Looking among 12 crystals of two elements for a density of 5.4 g/cm³ within 0.2 g/cm³. Density is calculated for one candidate at a time, with PBE in VASP. Mean atomic mass, already known, for each candidate:

```
candidate,mean atomic mass (u)
Cu4Mo (P6/mmm),70
SiB6 (P-62m),13
Sn3H (P6_3/mmc),89
Si2P (Cmmm),29
V3F (Cu3Au type),43
MgS (P-3m1),28
Mg2B (cubic Laves),20
InH (R-3m),58
Ga2P3 (P-3m1),46
SnO3 (P4/mmm),42
BiO5 (F-43m),48
TaSi2 (R-3m),79
```

For crystals of two elements, earlier results link a higher mean atomic mass mostly to a higher density, which guides the next choice.

Beginning with MgS, the result is 2.6 g/cm³. The result is too low, so InH follows, its mean atomic mass higher at 58 u. Result 6.0 g/cm³. The last two results, joined by a straight line, reach the target at a mean atomic mass of approximately 53 u. The next candidate is therefore BiO5 (48 u), giving 7.6 g/cm³. Against the rule of thumb, BiO5 lies further from the target. Mean atomic mass is not the whole story. Continuing. To bring the result down, Si2P was tried, having a lower mean atomic mass of 29 u. It gives 2.9 g/cm³. By a straight line through the last two points, the target lies near 39 u in mean atomic mass. SnO3 (42 u) is nearest and gives 5.6 g/cm³. This crystal lies within tolerance of the target, and the search is complete.